Which share of Ga replaced by In gives MgGa2O4 (spinel) a band gap of 2.984 eV? We accept results within 0.060 eV. The calculations use SIESTA with PBEsol. The crystal structures were relaxed beforehand with PBE. Only a fixed set of settings can be used. These are 0, 25, 50, 75 and 100 %.

The first run, at 100 %, gives 1.711 eV. The first run used the setting at one end of the range, and its result was too low. Only settings on one side remain. The next run uses 75 % and gives 1.760 eV.

The last step went the right way, but not far enough. So we go on to 25 %. It gives 2.416 eV. The step helped, but too little. A run further on, at 0 %, gives 2.979 eV. This meets the target. The search is over after four runs.